In this section, 12 films that contain zinc were searched for one with an ionisation energy of 5.21 eV to within 0.04 eV. The runs were made one after another with PBEsol in CP2K. Before these calculations, the structures had been relaxed with a different method, r2SCAN.

For each candidate, the band gap was available from previous calculations, as the table shows.

```
candidate,crystal structure,film,band gap (eV)
ZnSi2SnO6(001),C2/c,5.1 Å,3.99
MgZn4S5(11-20),R3m,7.8 Å,2.60
InGaZnO4(11-20),R3m,8.3 Å,1.30
Zn4SeS3(11-20),P3m1,9.6 Å,2.22
MgZnTe2(11-20),P3m1,8.8 Å,2.22
Zn2CdO3(110),I4/mmm,6.7 Å,0.25
MgZn2O3(010),Imm2,14.5 Å,1.49
Zn3TeSeS(100),Imm2,8.1 Å,1.44
ZnSe(10-10),P6_3mc,3.5 Å,2.08
MgZnO2(11-20),R3m,8.1 Å,1.74
ZnCd2Hg3Te3S3(010),Cm,13.0 Å,0.52
Zn3SeS2(11-20),P3m1,3.9 Å,2.71
```

Previous results had indicated that, among films that contain zinc, a larger band gap usually meant a higher ionisation energy, and candidates were chosen with this in view. Starting with Zn3SeS2(11-20), the calculation gave 6.04 eV. This was too high, so a crystal with a smaller band gap was taken next: InGaZnO4(11-20), whose band gap was 1.30 eV. It gave 6.10 eV. Against expectation, the result for InGaZnO4(11-20) lay further from the target, showing that the band gap was not all that counted. Further candidates followed. As the value was above the target, Zn2CdO3(110) was calculated next, having a smaller band gap, 0.25 eV. It gave 5.05 eV. A straight line through the two most recent results met the target at a band gap of about 0.41 eV. Since ZnCd2Hg3Te3S3(010) came nearest with 0.52 eV, it was taken next and gave 5.22 eV. This crystal was therefore the one sought, and the search ended after four runs.